Target: a band gap of 2.524 eV, within 0.300 eV. Candidates: 15 crystals of space group P4/mmm that contain fluorine. Method: HSE06@PBE in GPAW, one candidate per run. All calculations start from structures relaxed earlier with PBEsol. For each candidate, the mean atomic mass is known in advance. The table lists it.

```
candidate	mean atomic mass (u)
CsTlF2	94
RbKZn2F6	37
YBi2O4F	74
K2AlF5	25
K2PdF4	37
RbKMg2F6	29
KLiF2	21
K2BrF	44
K2NaBiF6	42
Cs2NaBiF6	61
Rb2NaBiF6	52
RbLiMgF4	28
RbKHg2F6	64
K2ClF	33
CsRbF2	64
```

The choice of the next candidate follows a trend from earlier results for crystals of space group P4/mmm that contain fluorine: where the mean atomic mass is higher, the band gap is mostly smaller.

Run 1: K2PdF4, with a band gap of 3.278 eV. Since the value is above the target, the search moves to a higher mean atomic mass. K2BrF, at 44 u, yields 6.145 eV. With K2BrF, the value moved away from the target instead of toward it. The mean atomic mass is only a rough guide. The search proceeds. Since the value is above the target, the search moves to a higher mean atomic mass. YBi2O4F, at 74 u, yields 2.312 eV. This crystal is the one sought, and the search stops after three runs.